Protocol: the pressure needed for a target lattice parameter c of Al3Co2Ag (Cm)

The question is at which pressure the lattice parameter c of Al3Co2Ag (Cm) reaches 6.49 Å, within 0.01 Å. I answer it with SevenNet-0 calculations in SevenNet. I can run the calculations only at the following settings: 0, 1.5, 3 and 4.5 GPa.

At 0 GPa, the first calculation yields 6.61 Å. The result so far is too high. Since pressure usually shortens the lattice parameters, I move to 1.5 GPa, which gives 6.56 Å.

A straight line through the last two runs reaches the target at about 3.6 GPa. The nearest available setting is 3 GPa, which gives 6.52 Å. From a straight line through the last two results, I expect the target near 4.1 GPa. At 4.5 GPa, the nearest setting I can use, the result is 6.48 Å. The result lies within the tolerance. I end the search after four runs.

Below, the runs described in this protocol are given in the order in which I made them.

```
pressure (GPa)  c (Å)
0                6.61
1.5              6.56
3                6.52
4.5              6.48
```